## Searching crystals of space group P3m1 that contain sulfur for a target band gap

Among 17 crystals of space group P3m1 that contain sulfur, we look for a crystal whose band gap equals 0.500 eV within 0.060 eV. Each candidate is calculated in turn with PBEsol in GPAW 26.7.0. Before these calculations, the crystal structures are relaxed with PBE. Each candidate's mean atomic mass, known in advance, appears in the table below.

```
candidate   mean atomic mass (u)
ZrHfSnS6                    64.5
Hg2PbSeS2                  125.2
Hg3SeS2                    124.1
Mg3TeSeS                    51.9
Zn2Hg2TeS3                  94.5
ZnCdHgS3                    79.1
Cd6TeSe2S3                  88.0
ZnPb2Te2S                  127.8
Zn2CdS3                     56.6
MgPb2SeS2                   97.0
ZnCdSeS                     72.2
Zn2Cd2TeS3                  72.4
Hg2SeS                     128.1
ZrHfTiS6                    56.7
Zn7CdS8                     51.7
LiAlS2                      24.5
MgZn2SeS2                   49.7
```

We rely on earlier results for crystals of space group P3m1 that contain sulfur, in which a higher mean atomic mass mostly accompanies a smaller band gap, to select among the candidates. Starting with MgZn2SeS2, we find a band gap of 1.565 eV. This is too high, so we turn to a crystal with a higher mean atomic mass: MgPb2SeS2, with 97.0 u, gives 0.523 eV. This crystal therefore matches the target of 0.500 eV, and the search stops after two runs.